Out of 15 crystals of space group Pm, I looked for one with an effective electron mass of 1.12 mₑ, within 0.04 mₑ. Each candidate was calculated in turn using PBEsol in VASP 6.6.1. The minimum direct gap of each candidate is already known from earlier calculations and is listed in the table below.

| candidate | minimum direct gap (eV) |
|---|---|
| Mg2BeCd2HgSe6 | 1.0 |
| In4TeSeS2 | 1.1 |
| YBiH2O4 | 3.1 |
| Ga5In3P8 | 1.0 |
| Zn2BeHgTe4 | 0.8 |
| NaTlH2O2 | 2.3 |
| Y6ZnSiN8 | 1.2 |
| Zr3HfS8 | 1.0 |
| Au2SeC2SN2 | 2.2 |
| Ag6MoGeS8 | 0.9 |
| Sc4AlIn3N8 | 1.2 |
| ScAl3Ga4N8 | 2.7 |
| Rb4ZnHgCl8 | 3.1 |
| LaLuAl2O6 | 2.3 |
| CdPbS2O6 | 3.2 |

Earlier results for crystals of space group Pm show that those with a larger minimum direct gap mostly have a larger effective electron mass, and this was used to guide the choice of candidates. The calculation for Sc4AlIn3N8, the first candidate, gives 0.42 mₑ. Since the result is too low, I moved to YBiH2O4, whose minimum direct gap is larger at 3.1 eV, and this gives 0.52 mₑ. The result falls short of the target, so CdPbS2O6 was chosen for its larger minimum direct gap (3.2 eV). It gives 1.09 mₑ. Since this is within the tolerance, the search ended here with the crystal that was being looked for, having needed three runs.